Finding the share of Ba replaced by Ca that gives Ba6NaLiN2 (P-6m2) a target lattice parameter c

Target: a lattice parameter c of 6.84 Å ± 0.03 Å for Ba6NaLiN2 (P-6m2). The setting varied is share of Ba replaced by Ca, and each run is a PBEsol calculation in VASP 6.6.1. The available settings are limited to 0, 16.7, 66.7, 83.3 and 100 %.

The first run, at 66.7 %, gives 6.38 Å. The result is under the target, but one run alone gives no direction. At 100 %, the value is 6.15 Å. On a straight-line estimate the target falls at about 0 %, so the next run is at the nearest setting, 0 %. It gives 6.84 Å. As this is close enough to the target of 6.84 Å, no further runs were needed.

The following table sets out each of these runs in turn, from first to last.

```
share replaced (%)	c (Å)
66.7	6.38
100	6.15
0	6.84
```